Among 12 crystals of space group R3m, we want one whose effective electron mass is 0.61 mₑ, within 0.02 mₑ. The effective electron mass comes from PBEsol calculations in the unnamed code, one crystal at a time. Earlier calculations provide one more number per candidate, the band gap. See the table.

```
candidate    band gap (eV)
Al7As6P                1.3
CaPCN                  1.4
MgCd3SiSnO8            0.9
Sn4Se3S5               0.5
Zn5Se2S3               1.5
Si3CO8                 5.1
Ba2ClF3                5.9
Mg2Zn2CdS5             1.7
Zn3HgSeS3              1.0
Al4In3As4P3            0.8
AlGa2In2P5             0.9
Zn5Cd2Se7              0.7
```

This rule holds for crystals of space group R3m in earlier results: if the band gap is larger, the effective electron mass is mostly larger too. It guides the search.

We start with Al4In3As4P3. Its effective electron mass comes out as 0.09 mₑ. This falls short. We try Si3CO8, with a larger band gap of 5.1 eV. It gives 0.61 mₑ. This meets the target: Si3CO8 gives 0.61 mₑ. The search took two runs.